# Finding the pressure that brings Sb (Pm-3m) to a chosen volume per atom

This search asks which pressure gives Sb (Pm-3m) a volume per atom of 27.1 Å³, to within 0.1 Å³. Each step is a PBEsol calculation in VASP 6.6.1. Only the settings 0, 2, 4, 6 and 8 GPa are available for calculation.

The first run, at 0 GPa, gives 28.7 Å³. So far the result is too high, and physics points the way: pressure lowers the volume per atom. The search therefore tries 2 GPa and obtains 27.9 Å³. Fitting a straight line to the last two runs, we expect the target at about 4.0 GPa. The run at 4 GPa, the nearest setting, returns 27.1 Å³. This result lies close enough to the target of 27.1 Å³, and the search ends after three runs.